Runs with optB88-vdW in VASP 6.6.1 were used to locate the biaxial strain in the (001) plane at which the band gap of ZrSnPb2O6 (Pmm2) equals 2.234 eV to within 0.006 eV. Before these calculations, the structures had been relaxed with PBE. Calculations can only be done at -1, -0.5, 0, +0.5 and +1 %.

At -0.5 %, the first calculation gives 2.279 eV.

The result lies above the target, so a second point is needed to find the direction. At +0.5 % the value is 2.222 eV.

The results at -0.5 % and +0.5 % fall on either side of the target, so 0 % was chosen between them. It gives 2.253 eV.

No available setting hits 2.234 eV within the tolerance. The target falls between 0 % and +0.5 %, and of these +0.5 % comes closest with 2.222 eV. Linear interpolation between them puts the target at roughly +0.31 %.